At which pressure does the volume per atom of TaNb2N3 (Immm) come to 10.33 Å³, within 0.01 Å³? We find out with PBEsol in VASP. We can run the calculation only at 0, 1.5, 3 and 6 GPa.

The first run, at 0 GPa, gives 10.51 Å³. Here pressure lowers the volume per atom. Our result is too high, so 1.5 GPa is the sensible next step. It yields 10.46 Å³. Fit a straight line to the last two points. It predicts the target at about 5.4 GPa. At 6 GPa, the nearest setting, we obtain 10.33 Å³. The result is within the tolerance, so no further run is needed.